**Adjusting strain along [110] under uniaxial stress to reach a target uniaxial stress for CaBr2 (rutile)**

This search looks for the strain along [110] under uniaxial stress at which the uniaxial stress of CaBr2 (rutile) equals -0.412 GPa within 0.080 GPa. Each run is a PBE calculation in GPAW 26.7.0. In this workflow I am limited to the settings -2, -1, +1 and +2 %.

I start at -2 %, which gives -0.889 GPa. The value so far is too low. Since more stretching needs more tensile stress, I moved to +1 %, which gave 0.410 GPa.

A straight line through the last two runs reaches the target at about -0.9 %. The nearest available setting is -1 %, which gives -0.433 GPa. The value is within the tolerance, which completes the search in three runs.